Which of these 9 crystals that contain tellurium has a band gap of 2.390 eV, within 0.060 eV? The band gap is calculated with HSE06@PBE in GPAW 26.7.0, one candidate at a time. The crystal structures were relaxed with PBEsol before these calculations.

The table below gives the known mean atomic mass of each candidate.

| candidate | structure | mean atomic mass (u) |
|---|---|---|
| ZnTe | wurtzite | 96.5 |
| MgZnCd2Te3S | P1 | 91.2 |
| Ge3Sn3Te3Se2S | Cm | 95.6 |
| Cd6Te5Se | Cm | 116.0 |
| Cd3TeSe2 | P3m1 | 103.8 |
| Zn8Te4SeS3 | I-4m2 | 75.5 |
| Li3NbTe3S | R3m | 66.1 |
| LiIn2AgTe4 | I-4 | 106.9 |
| Y4TeSeO4 | Cmmm | 62.6 |

Earlier results for crystals that contain tellurium show that those with a higher mean atomic mass mostly have a smaller band gap. This helps decide which candidate to try next.

1. A first calculation for ZnTe gives a band gap of 2.245 eV.
2. That is too low, so next comes a crystal with a lower mean atomic mass: Ge3Sn3Te3Se2S, at 95.6 u. It gives 0.285 eV.
3. With Ge3Sn3Te3Se2S, the result moved away from the target instead of toward it. The mean atomic mass isn't all that counts, so we go on with the search. Since that is too low, we pick Y4TeSeO4, whose mean atomic mass is lower at 62.6 u. Its result is 2.437 eV.

This crystal is the one we were after, and the search ends.